The biaxial strain in the (0001) plane required for a chosen volume per atom in MgZn2O3 (P3m1)

At which biaxial strain in the (0001) plane does the volume per atom of MgZn2O3 (P3m1) come to 11.904 Å³, to within 0.020 Å³? We answer this question with rigid-ion Morse calculations in LAMMPS. Runs may be carried out at -0.75, 0, +0.75 and +1.5 %, and at no other settings.

A first calculation at +1.5 % gives a value of 12.005 Å³. As the value found so far is too high and stretching a crystal usually gives it more volume, the search continues with +0.75 %. The result at this setting is 11.905 Å³. At +0.75 % we obtain 11.905 Å³, which is within the required tolerance of the target. This concludes the search after two runs.